# Exercise: screening crystals of space group Amm2 that contain sulfur for a chosen density

In this exercise I search 10 crystals of space group Amm2 that contain sulfur for a density of 6.58 g/cm³, within 0.07 g/cm³, calculating one candidate at a time with SevenNet-l3i5 in SevenNet 0.13.0.

The mean atomic mass is known for all candidates. The table below shows it.

```
candidate	mean atomic mass (u)
MgCdS2O8	27.4
ZnHg3S4	99.4
KHf2AlS5O	59.9
CaCdS2O8	28.7
ZrHfS3O	63.6
HfTi3S7O	46.9
Zn3CdS2O2	50.6
Sr2Zr2Se5S	78.5
SrCdS2O8	32.7
Zn3CdS4	54.6
```

In earlier results for crystals of space group Amm2 that contain sulfur, the mean atomic mass and the density mostly rise together: a higher mean atomic mass usually means a higher density. I let this guide the search.

1. For ZrHfS3O, the first candidate, I get a density of 5.32 g/cm³.
2. This is too low, so I take a crystal with a higher mean atomic mass next: ZnHg3S4, whose mean atomic mass is 99.4 u. It gives 6.55 g/cm³.

This is the crystal I was looking for, so the search ends after two runs.